The question is which of 10 crystals that contain arsenic has a bulk modulus of 175 GPa, within 1 GPa. The bulk modulus is calculated with PBEsol in VASP 6.6.1, one candidate at a time. From earlier calculations we already know the volume per atom of each candidate:

```
candidate,volume per atom (Å³)
IrAsSe (P2_13),17.50
K4CdAs2 (R-3m),37.52
Al5As2P3 (I-4m2),21.41
Al2In2Sb3As (Cmm2),30.13
ZnGeAsP (P3m1),21.20
La3ScAs4 (Pm-3m),26.69
Al3GaSb3As (Amm2),27.61
Al4Ga2SbAs5 (P3m1),23.88
Ga4Sb2AsP (I-42m),24.82
Al2GaSb2As (I-4m2),26.84
```

Looking at earlier results for crystals that contain arsenic, the ones with a larger volume per atom mostly show a lower bulk modulus, so the volume per atom serves as a guide in the choice.

I started with ZnGeAsP, which gives 70 GPa. The result is below the target, so I moved to a crystal with a smaller volume per atom, namely IrAsSe (17.50 Å³). That gives 175 GPa. So this crystal is the one, found after two runs.